# Biaxial strain in the (0001) plane as a control parameter for the density of MgZnO2 (P3m1)

The biaxial strain in the (0001) plane at which the density of MgZnO2 (P3m1) equals 4.360 g/cm³ within 0.002 g/cm³ is sought. Calculations are carried out with LDA in VASP. No setting other than -3, -1.5, 0, +1.5 and +3 % can be used in a run.

The first run is made at 0 % and gives 4.406 g/cm³. Because stretching a crystal usually lowers its density and the current value is too high, +3 % is chosen for the next run. It yields 4.361 g/cm³. With this result inside the tolerance, the search is complete after two runs.